**Which of the crystals that contain antimony has the desired density?**

To find a density of 4.6 g/cm³, within 0.1 g/cm³, among 9 crystals that contain antimony, I ran LDA calculations in GPAW for one candidate after another.

For guidance, the table gives the known mean atomic mass of every candidate.

\begin{tabular}{lrr}
\hline
candidate & structure & mean atomic mass (u) \\
\hline
Au2BiSb & P4/mmm & 181.17 \\
Al3GaSb3As & R3m & 73.86 \\
AlGaSbAs & R3m & 73.35 \\
Ga2SbP & Cm & 73.05 \\
BaCdSbF & P4/nmm & 97.62 \\
AlIn3Sb4 & I-42m & 107.31 \\
MnNiSb & half-Heusler & 78.46 \\
Li2Zn2AlSb & R3m & 48.90 \\
NaSbN2 & I-42d & 43.19 \\
\hline
\end{tabular}

Among crystals that contain antimony, a higher mean atomic mass has generally gone together with a higher density in earlier results. The selection here is guided accordingly.

1. The first candidate is MnNiSb, with a calculated density of 8.2 g/cm³.
2. That is too high, so the next candidate should have a lower mean atomic mass: Li2Zn2AlSb, at 48.90 u. It gave 4.6 g/cm³.

This is the crystal in question, and the search ends after two runs.